**Density of states near the Fermi level among crystals that contain mercury**

For 9 crystals that contain mercury, the density of states near the Fermi level is calculated successively with rVV10 in VASP until one is found with a value of 0.337 states/eV per atom, within 0.010 states/eV per atom.

Previous calculations have established the mean nearest-neighbour distance of each candidate, and these values are summarized in the table.

```
candidate,structure,mean nearest-neighbour distance (Å)
LiHgB2C2,P-3m1,1.93
Hg2SeS,R-3m,2.86
HgSnTeSe,R3m,3.04
Hg2SeS,Amm2,2.73
TiHgSnTe4,R3m,2.91
NaHgB2C2,P-3m1,1.99
Ca2Hg2SbAs,P4mm,2.87
InHgB2C2,P-3m1,2.03
Hg2SeS,P4/mmm,2.88
```

Earlier results for crystals that contain mercury show that those with a larger mean nearest-neighbour distance mostly have a higher density of states near the Fermi level, and this tendency guides the choice of candidates.

The search begins with LiHgB2C2, for which the calculation gives 0.238 states/eV per atom. Since the value falls short of the target, the search turns to a crystal with a larger mean nearest-neighbour distance, namely InHgB2C2 (2.03 Å). The result is 0.336 states/eV per atom. The value lies within the tolerance of the target, and the crystal sought has been identified after two runs.